# Searching among gold-doped crystals for a given maximum gap near the Fermi level

We have 15 gold-doped crystals and want one with a maximum gap near the Fermi level of 0.66 eV, allowing 0.04 eV. Calculations with r2SCAN in VASP 6.6.1 are made for one candidate at a time. We start from values of change in volume per atom that were already calculated for every candidate:

```
candidate	crystal structure	defect	change in volume (%)
CaMg3H8	Immm	Au-doped, cell of 24 atoms	2.24
TiO2	I4_1/amd	Au-doped, cell of 30 atoms	2.28
Ge3N4	Fd-3m	Au-doped, cell of 28 atoms	2.46
Cd2TeSe	R3m	Au-doped, cell of 28 atoms	-1.08
TiPtSi	half-Heusler	Au-doped, cell of 24 atoms	0.75
ZnF2	rutile	Au-doped, cell of 24 atoms	4.04
Zn2Cd4Se5S	P3m1	Au-doped, cell of 36 atoms	0.49
Sn2Pb4Te5Se	P3m1	Au-doped, cell of 36 atoms	-1.01
Cd3HgS4	P-43m	Au-doped, cell of 32 atoms	-0.86
MnGeO3	R-3	Au-doped, cell of 40 atoms	1.21
Mg2ZnO3	P-6m2	Au-doped, cell of 48 atoms	1.62
MgScGaO4	R3m	Au-doped, cell of 28 atoms	2.76
Al2O3	R-3c	Au-doped, cell of 40 atoms	3.38
GaN	zinc blende	Au-doped, cell of 32 atoms	2.05
ZnGeO3	R-3	Au-doped, cell of 40 atoms	2.40
```

Earlier results for gold-doped crystals show that those with a larger change in volume per atom mostly have a larger maximum gap near the Fermi level. We use this to guide the choice. Starting with Au-doped Zn2Cd4Se5S, we obtain 0.85 eV. The value lies above the target. Moving to a smaller change in volume per atom, we calculate Au-doped Cd3HgS4, whose change in volume per atom is -0.86 %, and get 0.66 eV. This is the crystal we were looking for, and the search ends here after two runs.